Screening crystals of space group P2_1/m by band gap

We have 10 crystals of space group P2_1/m and want the one whose band gap is 2.632 eV, give or take 0.100 eV. Using LDA in Quantum ESPRESSO 7.5, we compute the band gap candidate by candidate. For the structures, we relied on a prior relaxation with PBE. Each candidate's mean atomic mass is known in advance, and the table lists it.

| candidate | mean atomic mass (u) |
|---|---|
| Ni3Te2 | 86.3 |
| PbSeO3 | 66.8 |
| BaSb2 | 127.0 |
| LaBO3 | 39.5 |
| Al6Se7 | 55.0 |
| TiW | 115.9 |
| Sc3InN4 | 38.2 |
| LaAsO3 | 52.4 |
| LaSbO3 | 61.7 |
| Si2GeN4 | 26.4 |

Earlier results for crystals of space group P2_1/m show that those with a higher mean atomic mass mostly have a smaller band gap. We use this to guide the choice. First up is LaBO3, with a band gap of 4.075 eV. The value is too high. Going to a higher mean atomic mass, the next candidate is PbSeO3 at 66.8 u, giving 2.686 eV. That matches 2.632 eV within the tolerance, so this crystal is our answer.